We search 8 crystals that contain palladium for a maximum zone-centre phonon frequency without LO shift of 185 cm⁻¹, within 6 cm⁻¹. One candidate is calculated at a time, with r2SCAN in VASP.

Below is the mean nearest-neighbour distance for each candidate. These values come from earlier calculations.

| candidate | structure | mean nearest-neighbour distance (Å) |
|---|---|---|
| PdP2 | C2/c | 2.254 |
| VPd | P4/mmm | 2.669 |
| BaPd2 | cubic Laves | 2.998 |
| BaPd2Sb2 | P4/mmm | 2.897 |
| BaPd2Bi2 | P4/mmm | 2.976 |
| HfPd2 | I4/mmm | 2.783 |
| BaPd2P2 | P4/mmm | 2.617 |
| BaPd2As2 | P4/mmm | 2.741 |

The choice follows a trend seen in earlier results for crystals that contain palladium. When the mean nearest-neighbour distance is larger, the maximum zone-centre phonon frequency without LO shift is mostly lower.

The search begins with HfPd2, which gives 192 cm⁻¹. Too high. We pick a candidate with a larger mean nearest-neighbour distance, BaPd2Sb2 (2.897 Å). The result is 184 cm⁻¹. This crystal is the match. The search took two runs.